Reaching a target volume per atom in Pt3Te4 (R-3m) by adjusting the biaxial strain in the (0001) plane

The target is a volume per atom of 23.38 Å³ for Pt3Te4 (R-3m), with a tolerance of 0.03 Å³. Runs with PBE+D3(BJ) in VASP are made at different values of the biaxial strain in the (0001) plane until it is met. Runs can be carried out at 0, +1, +2 and +3 %, and at no other setting.

Starting at 0 %, the calculation returns 23.00 Å³. So far the value is too low. The relevant fact is that stretching a crystal usually gives it more volume. Accordingly, +2 % is tried next. Its result is 23.39 Å³. This meets the target of 23.38 Å³ within the tolerance. Two runs were needed in total. An interpolation between the runs places the exact value of 23.38 Å³ near +1.95 %.